The aim of this series of runs is to find the biaxial strain in the (0001) plane at which the strain normal to the plane of TiHgB2O6 (R-3) reaches -1.0 %, within 0.2 %. Each run is a PBE calculation in CP2K. The settings available for runs are -1.5, -0.75, +0.75 and +1.5 %, and each run uses exactly one of them.

Starting at -1.5 %, the value obtained is 2.1 %. The value so far was too high, and since a crystal that is stretched in a plane usually gets thinner across it, the search moved to +0.75 %, which gave -0.9 %. That result lies close enough to the target of -1.0 %, and no further runs were needed.